Among 12 crystals of three elements, we look for one with a formation energy of -0.3888 eV/atom, to within 0.0700 eV/atom. Each candidate is calculated in turn with HSE06, using VASP.

For each candidate the mean nearest-neighbour distance is known from earlier calculations, and the values are as follows.

\begin{tabular}{lr}
\hline
candidate & mean nearest-neighbour distance (Å) \\
\hline
Cu2GeS3 (Cc) & 2.243 \\
SrSnO3 (Imma) & 2.144 \\
SnSiO4 (F-43m) & 1.656 \\
Ge2Bi2Se5 (Cm) & 2.642 \\
SrZnO2 (R-3m) & 1.950 \\
KGaO2 (R-3m) & 2.195 \\
Sn3PbTe4 (Pm-3m) & 3.198 \\
MgCd2S3 (Immm) & 2.660 \\
Mg3Hg2Se5 (I-4m2) & 2.606 \\
Ag2WO4 (spinel) & 1.994 \\
Li2GeTe3 (Imm2) & 2.616 \\
HgPb4Te5 (C2/m) & 3.140 \\
\hline
\end{tabular}

For crystals of three elements, earlier results suggest that where the mean nearest-neighbour distance is larger, the formation energy is mostly higher as well. That points us toward the next candidate.

Our first choice is Li2GeTe3. The result is -0.5969 eV/atom. We are below the target, so we move to a larger mean nearest-neighbour distance and take MgCd2S3 (2.660 Å). The result is -0.9094 eV/atom. The result for MgCd2S3 went against the rule of thumb, away from the target. This shows the mean nearest-neighbour distance is not the whole story, and the search continues. Since the value is too low, we pick a candidate with a larger mean nearest-neighbour distance. That is HgPb4Te5, at 3.140 Å, which yields -0.3680 eV/atom. That settles it: HgPb4Te5, at -0.3680 eV/atom, meets the target after three runs.